## Finding a desired effective hole mass among crystals of three elements

Target: an effective hole mass of 1.527 mₑ, within 0.200 mₑ. Candidates: 10 crystals of three elements. Method: r2SCAN in GPAW, one candidate per run.

Earlier calculations give the band gap of each candidate:

```
candidate           band gap (eV)
Ge4SnTe5 (Cm)                 0.5
Lu4Ti3O12 (R-3)               3.1
CdPb2Te3 (P-3m1)              0.3
Cd6TeSe5 (Cm)                 0.8
BaTiO3 (I4/m)                 2.9
WPbO4 (P2_13)                 4.8
SnSeS (I2_12_12_1)            2.0
AlBAs2 (P-4m2)                1.0
MgSiAs2 (I-42d)               1.5
Al4GeO8 (C2/m)                4.8
```

Among crystals of three elements, those with a larger band gap mostly have a larger effective hole mass, according to earlier results. The search uses this trend.

We start with MgSiAs2. It gives 0.260 mₑ. Since the value is too low, we try BaTiO3. Its band gap of 2.9 eV is larger. The result is 2.193 mₑ. A linear estimate from the last two results points to a band gap near 2.4 eV. The closest remaining candidate is SnSeS (2.0 eV). Its result is 0.591 mₑ. The search ended without a match. The results so far and the search rule place the wanted band gap between 2.0 eV and 2.9 eV. No untried candidate falls in that range. The closest result was that of BaTiO3, at 2.193 mₑ.